Which biaxial strain in the (0001) plane gives GaInSb2 (R3m) the wanted volume per atom

Search log for GaInSb2 (R3m): which biaxial strain in the (0001) plane gives a volume per atom of 33.3 Å³, with a tolerance of 0.1 Å³? Each point is a PBE calculation in VASP. Of all possible settings, only -2.4, -1.6, -0.8 and 0 % can be used in a run.

A first run is made at -0.8 % and gives 32.9 Å³.

Current result is too low, and stretching a crystal usually gives it more volume. That points to 0 %, which comes out at 33.3 Å³.

This meets the tolerance. Search finished.